To find the biaxial strain in the (0001) plane that gives LaYAl2O6 (R32) a band gap of 6.607 eV within 0.010 eV, I ran HSE06@PBE calculations in GPAW. The geometries come from a prior relaxation with PBE. The available settings for runs are -2.4, -1.6, -0.8 and 0 %, and no others.

Run one, at 0 %: 6.675 eV. With the first run at the limit of the range giving a value that was too high, every remaining setting lies on one side of it. Next in line was -0.8 %, which gave 6.602 eV. The result is within the tolerance. The search is finished after two runs. By interpolation, the exact target of 6.607 eV lies at about -0.745 %.